## Searching crystals of space group R3m for a given maximum zone-centre phonon frequency without LO shift

We look among 13 crystals of space group R3m for one whose maximum zone-centre phonon frequency without LO shift equals 245.8 cm⁻¹ to within 20.0 cm⁻¹. Each candidate in turn receives an LDA calculation in CP2K.

The starting point is the mean nearest-neighbour distance of each candidate, which earlier calculations supply as follows.

| candidate | mean nearest-neighbour distance (Å) |
|---|---|
| GaBAs2 | 2.16 |
| Al2SeS | 2.36 |
| Si5Ge3Sn2 | 2.41 |
| ZnSiGe2Te2 | 2.46 |
| SnPbTeS | 2.95 |
| MoTeS | 2.50 |
| As2Te2S | 2.72 |
| Ga2SeS | 2.38 |
| Ga2Te2S | 2.61 |
| AlBN2 | 1.63 |
| ScGaGeTe4 | 2.78 |
| In2SeS | 2.57 |
| AlInP2 | 2.39 |

The choice of the next candidate follows a trend seen in earlier results for crystals of space group R3m: a larger mean nearest-neighbour distance mostly comes with a lower maximum zone-centre phonon frequency without LO shift.

A first calculation, for AlInP2, returns 426.3 cm⁻¹.

Since the result exceeds the target, the next candidate has a larger mean nearest-neighbour distance. We take Ga2Te2S (2.61 Å) and find 273.2 cm⁻¹.

From a linear estimate through the last two points, the target requires a mean nearest-neighbour distance near 2.65 Å. The nearest remaining candidate is As2Te2S, at 2.72 Å, which gives 233.4 cm⁻¹.

The result meets the target of 245.8 cm⁻¹, so this crystal is the one sought.